## A search among crystals that contain germanium for a given band gap

Which of 15 crystals that contain germanium reaches a band gap of 3.341 eV within 0.100 eV? We answer this by calculating each candidate in turn with PBE+D3 in SIESTA.

The table below lists the formation energy of every candidate from earlier calculations.

| candidate | structure | formation energy (eV/atom) |
|---|---|---|
| Mg2SiGeN4 | Pc | -1.075 |
| Li2CdGeO4 | C222_1 | -1.786 |
| SiGe2SnO8 | P2 | -1.824 |
| SiGeAs2O | P2_1 | -0.523 |
| MgGeN2 | R3m | -0.576 |
| Na4SiGeO6 | Cm | -2.167 |
| ZnGeAsP | I2_12_12_1 | -0.160 |
| SiGeO4 | Cmmm | -2.079 |
| MgZnGe2O6 | R3 | -1.992 |
| SiGe3As4O2 | P1 | -0.437 |
| Li4Cd2SiGeO8 | C2 | -2.000 |
| CaMgGe | half-Heusler | -0.547 |
| Cs2GeF6 | Fm-3m | -2.934 |
| Ge3Sn3N8 | R3 | 0.132 |
| Ge3SnO8 | P2 | -1.564 |

The search draws on earlier results for crystals that contain germanium, in which the band gap is mostly smaller where the formation energy is higher.

We begin with Li4Cd2SiGeO8, which gives 2.596 eV. Since the value lies below the target, we choose a lower formation energy and calculate Na4SiGeO6 (-2.167 eV/atom), which gives 3.275 eV. It is the crystal the search is after, so no further candidate is checked.